### Finding the pressure that gives Ti3Nb2N5 (R-3m) a target volume per atom

At which pressure does the volume per atom of Ti3Nb2N5 (R-3m) reach 9.47 Å³, within 0.02 Å³? You answer this with LDA calculations in VASP. Only the settings 0, 3, 6 and 12 GPa are available for runs.

The search begins at 6 GPa, which gives 9.44 Å³. So far the result is too low. We know that pressure lowers the volume per atom. This tells us which side to search, and the next run uses 3 GPa, which gives 9.52 Å³. No setting reaches the target of 9.47 Å³. The neighbouring settings 3 GPa and 6 GPa give results on either side of it, but neither lies within the tolerance. The closer one is 6 GPa, with 9.44 Å³. A straight line between the two results crosses the target at about 4.9 GPa.